To see at which biaxial strain in the (010) plane TaCu3As2I2 (Cmm2) attains a minimum direct gap of 0.752 eV, within 0.008 eV, we run a sequence of calculations with PBEsol in GPAW. The calculations are limited to a fixed set of settings, namely -1.5, -0.75, 0, +0.75 and +1.5 %, and no values in between are available.

The first run, at 0 %, gives 0.808 eV. We are too high, but one run does not show which direction lowers the value. A second run at -1.5 % gives 0.661 eV. A straight line through the last two runs reaches the target at about -0.57 %. The nearest available setting is -0.75 %, and it gives 0.751 eV. This is within the tolerance, and the search is complete after three runs.